Adjusting pressure to reach a target elastic constant C11 in BAsO4 (I-4)

This section reports on a search for the pressure at which BAsO4 (I-4) attains an elastic constant C11 of 143.08 GPa, with a tolerance of 1.00 GPa. All runs use PBEsol in Quantum ESPRESSO 7.5. The available settings are limited to 0, 3, 6 and 9 GPa, and calculations at intermediate values are not possible.

The initial run was made at 0 GPa and produced 113.23 GPa. The starting setting was the most extreme one available. Its value fell short of the target. Settings on the far side do not exist, so the search moved the other way. With 3 GPa, the value is 121.96 GPa. A linear estimate from the last two results places the target at about 10.3 GPa. The run was made at 9 GPa, the closest setting available, and yielded 143.16 GPa. The search is therefore complete, having required three runs in total.